Calculations with PBE in PySCF determine at which shear strain between [001] and [110] the band gap of AlP (zinc blende) comes to 1.56 eV within 0.01 eV. A preceding relaxation with PBEsol provides the crystal structures used here. The available settings are limited to 0, +0.75, +1.5 and +2.25 %.

At 0 %, the first calculation yields 1.64 eV.

The result at the extreme setting exceeds the target, which leaves settings on a single side. Of these, +0.75 % is the next to run, and it returns 1.60 eV.

A straight line through the last two runs reaches the target at about +1.50 %. The nearest available setting is +1.5 %, which gives 1.56 eV.

The result meets the target of 1.56 eV within the tolerance, so the search stops after three runs.